## Looking for a crystal with a chosen electron affinity among sheets that contain sulfur

The question here was which of the 10 sheets that contain sulfur reaches an electron affinity of 4.40 eV to within 0.08 eV. I used rVV10 in the unnamed plane-wave code and calculated the candidates one after the other.

For each candidate, the band gap is known from earlier calculations, as shown in the following table.

```
candidate,form,band gap (eV)
SnS,single layer,1.538
GaS,2 layers,1.603
Sb4Se3S3,single layer,0.798
Bi4Sb2Te8S,2 layers,0.392
SiS2,"turned 180°, S over a deeper S",1.286
CrSBr,2 layers,0.456
As2Te2S,"parallel, Te over Te",0.680
ZrS3,single layer,1.201
W2MoS6,single layer,1.692
In2SiS3,single layer,2.246
```

Earlier results for sheets that contain sulfur show that those with a larger band gap mostly have a smaller electron affinity. I used this to guide my choice.

My first calculation was for CrSBr, with a result of 5.46 eV.

The value was too high. I therefore picked SiS2, with a larger band gap of 1.286 eV, and got 5.33 eV.

Because the result was too high, I looked for a larger band gap and chose In2SiS3 at 2.246 eV. I got 2.98 eV.

A linear estimate from the last two results pointed to a band gap of about 1.666 eV. I picked W2MoS6, with 1.692 eV, as the closest remaining crystal and obtained 4.25 eV.

From a linear estimate based on the last two results, the target should lie near a band gap of 1.627 eV. The closest remaining candidate was GaS, at 1.603 eV, which gave 4.42 eV.

So the answer is GaS, with 4.42 eV. This took five runs.